At what strain along [100] under uniaxial stress does the minimum optical phonon frequency of Si2GeO6 (C2) reach 114.5 cm⁻¹, within 0.4 cm⁻¹? We answer this with PBE calculations in the unnamed plane-wave code. Pick from 0, +1, +2 and +3 %. Those are the only settings we can run.

We start at +1 %. The result is 111.7 cm⁻¹.

Too low. We do not yet know which way the setting should move. A second run at +3 % gives 106.2 cm⁻¹.

A straight line through the last two points meets the target at roughly 0.0 %. So we try 0 % next. The result is 114.3 cm⁻¹.

This is close enough to the target of 114.5 cm⁻¹, and we stop after three runs.